# A screen of crystals that contain magnesium for a chosen minimum direct gap

Which of 13 crystals that contain magnesium has a minimum direct gap of 3.91 eV, within 0.10 eV? The minimum direct gap is calculated for one candidate at a time with LDA in SIESTA. All structures used here were relaxed beforehand with PBE.

The table below lists the known mean atomic mass of every candidate.

| candidate | mean atomic mass (u) |
|---|---|
| MgZnAl4O8 (F-43m) | 23 |
| Mg3PN (Pnma) | 24 |
| MgNb2O6 (Cmmm) | 34 |
| Mg4ScNbO8 (I-4) | 26 |
| MgSiO3 (R32) | 20 |
| MgZnCd2Te4 (Cm) | 103 |
| MgTiO3 (R3c) | 24 |
| MgCdTe2 (P3m1) | 98 |
| MgZn4S5 (R3m) | 45 |
| Mg3ZnO4 (I4/mmm) | 25 |
| MgZnO2 (R-3m) | 30 |
| Li2MgPbP2O8 (P-3) | 31 |
| MgMoH2O5 (P-1) | 22 |

The choice of the next candidate follows a tendency seen in earlier results for crystals that contain magnesium, where a higher mean atomic mass mostly goes with a smaller minimum direct gap.

We start with MgCdTe2, which gives 1.13 eV. With the result below the target, we continue with MgZn4S5, whose mean atomic mass is lower at 45 u. It gives 2.14 eV. The result lies below the target. Moving to a lower mean atomic mass, we calculate MgSiO3 (mean atomic mass 20 u) and find 5.05 eV. From the last two results, a linear estimate suggests a mean atomic mass of about 30 u. We therefore calculate MgZnO2, whose mean atomic mass of 30 u is the closest left, and obtain 2.77 eV. A straight line through the last two results puts the target at a mean atomic mass of about 25 u. Of the crystals left, Mg3ZnO4 comes nearest, with 25 u, and gives 3.34 eV. The last two results define a straight line that reaches the target at a mean atomic mass of about 20 u. The nearest candidate still available is MgMoH2O5, with 22 u, and its result is 3.96 eV. This crystal is therefore the one that was sought, and the search ends after six runs.